At which biaxial strain in its plane does the band gap of Ge2CO2 (single layer) reach 1.803 eV, to within 0.010 eV? Calculations with PBEsol in VASP 6.6.1 are used to find out. Calculations can be run only at the following settings: -3, -1.5, 0, +1.5 and +3 %.

The first run, at 0 %, gives 1.703 eV. This is below the target. With only one result, the direction is not yet known, so a second run at −3 % is needed. It yields 1.804 eV. That is close enough to the target to count, and the search ends here. To reach 1.803 eV exactly, interpolation between the runs suggests a setting of about −2.97 %.